Locating a target density for LuAlO3 (R32) by varying the share of Al replaced by Ga

For LuAlO3 (R32), the aim is a density of 7.84 g/cm³, within 0.04 g/cm³, and the quantity to be varied is the share of Al replaced by Ga. The calculations were carried out at the MACE-MPA-0 level in MACE. Calculations are, however, available only at 0, 25, 50, 75 and 100 %, so the answer must be drawn from these settings alone.

Starting at 100 %, one obtains 8.23 g/cm³. 50 % is taken next, because the first run, made at the outermost setting, returned a value that was too high and so left only one direction open. The value at 50 % is 7.86 g/cm³. The target of 7.84 g/cm³ is thereby met to within the tolerance, and the search stops here.